Calculations with PBE in the unnamed code were made, one candidate at a time, to find which of 8 crystals of space group Pbca reached a volume per atom of 33.38 Å³, within 0.80 Å³.

The search made use of the mean atomic mass, known for every candidate, as listed in the following table.

| candidate | mean atomic mass (u) |
|---|---|
| CdP | 71.7 |
| WO3 | 58.0 |
| WSe3 | 105.2 |
| CdAs | 93.7 |
| TaO2 | 71.0 |
| TiO2 | 26.6 |
| PdSe2 | 88.1 |
| CdSb | 117.1 |

For crystals of space group Pbca, a higher mean atomic mass had mostly coincided with a larger volume per atom in earlier results, so candidates were selected with this in mind.

Starting with CdP, the volume per atom was found to be 22.04 Å³. Since the result was too low, the next candidate was chosen with a higher mean atomic mass. This was WSe3 (105.2 u), which gave 33.39 Å³. It was thus the crystal the search had aimed at, and no further candidates were examined.